Finding a crystal with a chosen density among crystals with the half-Heusler structure that contain silicon

Which of 11 crystals with the half-Heusler structure that contain silicon has a density of 6.814 g/cm³, within 0.300 g/cm³? To answer this, the density is calculated for one candidate at a time with PBEsol in the unnamed plane-wave code.

Each candidate is listed below together with its mean atomic mass, which is already known.

```
candidate  mean atomic mass (u)
VNiSi                        46
TaNiSi                       89
CoPtSi                       94
RuWSi                       104
PtIrSi                      138
HfNiSi                       88
MgZnSi                       39
NbNiSi                       60
TiNiSi                       45
ZrRuSi                       73
PdPtSi                      110
```

The choice is guided by earlier results for crystals with the half-Heusler structure that contain silicon: within that group, those with a higher mean atomic mass mostly show a higher density.

First, TiNiSi is calculated, giving a density of 5.326 g/cm³. The result is below the target, which points to a crystal with a higher mean atomic mass. NbNiSi, whose mean atomic mass is 60 u, gives 6.744 g/cm³. The crystal sought has therefore been found, after two runs.